Which of 12 crystals that contain palladium has a mean nearest-neighbour distance of 2.8051 Å, within 0.0200 Å? This is answered by calculating the mean nearest-neighbour distance of one candidate at a time, with r2SCAN in VASP. Each candidate's mean atomic mass was available from the start and is listed below.

```
candidate     structure  mean atomic mass (u)
In6Pd            P4/mmm                 113.6
ScPd3        Cu3Au type                  91.1
Ni2PdSn         Heusler                  85.6
PdPtPI             P3m1                 114.8
HfPd3        Cu3Au type                 124.4
Pd3PtSi4         Cmc2_1                  78.3
Ag2Pd3Sn           C2/m                 109.0
NiPd2PtSi4           Pm                  72.4
Pd4PtGe           P-6m2                 115.6
CoNi2Pd3           Amm2                  82.6
Ti3Pd3Si2Ge       P-62m                  65.7
CaPd2Ge2         I4/mmm                  79.6
```

Within crystals that contain palladium, previous results show a link between the two properties: a higher mean atomic mass mostly means a larger mean nearest-neighbour distance. The next candidate is chosen with this in mind.

First, Ni2PdSn is calculated. Its mean nearest-neighbour distance is 2.6142 Å. To bring the result up, the search picks a crystal with a higher mean atomic mass: Ag2Pd3Sn (109.0 u). It gives 2.7622 Å. A linear estimate from the last two results places the target near a mean atomic mass of 115.8 u. The closest remaining candidate is Pd4PtGe, at 115.6 u. It gives 2.5974 Å. With Pd4PtGe, the result went the wrong way. This shows that the mean atomic mass is not the only factor, and the search continues from here. To bring the result up, the search picks a crystal with a higher mean atomic mass: HfPd3 (124.4 u). It gives 2.8133 Å. The search stops here, since this crystal is the one that was looked for.